The aim is to find, among 16 crystals with the cubic Laves structure, one whose density equals 2.0 g/cm³ within 0.5 g/cm³. Candidates are calculated one at a time with PBE, using VASP 6.6.1. Below, each candidate is listed with its known mean atomic mass.

| candidate | mean atomic mass (u) |
|---|---|
| V2Ir | 98 |
| TaSi2 | 79 |
| Ni2N | 44 |
| Ca2Ta | 87 |
| Na2Sc | 30 |
| Ta2Ru | 154 |
| ZnFe2 | 59 |
| Au2Pb | 200 |
| LaRu2 | 114 |
| Zr2Nb | 92 |
| Na2Hf | 75 |
| SiGe2 | 58 |
| Zr2Mo | 93 |
| W2Cl | 134 |
| K2Ti | 42 |
| Ge2N | 53 |

Earlier results for crystals with the cubic Laves structure show that those with a higher mean atomic mass mostly have a higher density. This guides the choice of candidates.

The first candidate is Au2Pb, with a calculated density of 15.0 g/cm³.

Since the result exceeds the target, the next candidate has a lower mean atomic mass. This is Ge2N (53 u), which gives 5.3 g/cm³.

Being above the target, the result calls for a lower mean atomic mass. The next candidate, Na2Sc at 30 u, gives 1.7 g/cm³.

With a result matching 2.0 g/cm³, this crystal is the one sought, identified after three runs.